**Finding a crystal with a required density among crystals that contain zirconium**

This section shows how to search a set of 10 crystals that contain zirconium for a density of 8.1 g/cm³, within 0.1 g/cm³. The density of each candidate is calculated in turn with MS2 in GPAW. For every candidate the mean atomic mass is already known, as listed in the following table.

| candidate | structure | mean atomic mass (u) |
|---|---|---|
| ZrHfSe4 | I-4m2 | 98 |
| ZrNb2PdSi4 | Pm | 62 |
| ZrO2 | fluorite | 41 |
| ZrRu | CsCl type | 96 |
| ZrS2 | fluorite | 52 |
| ZrN | rock salt | 53 |
| ZrO2 | P4_2/nmc | 41 |
| Zr3Al3Cu2Pd | P-62m | 65 |
| ZrTaGe2 | Pmm2 | 104 |
| ZrRhAs | half-Heusler | 90 |

For crystals that contain zirconium, earlier results suggest a simple rule: where the mean atomic mass is higher, the density is mostly higher as well. We let this rule guide the search.

The first candidate is ZrTaGe2, with a calculated density of 9.8 g/cm³. We are above the target, so we look for a lower mean atomic mass. The choice falls on ZrRhAs, with 90 u, which gives 8.1 g/cm³. This crystal therefore meets the target of 8.1 g/cm³, and the search is complete. It took two runs.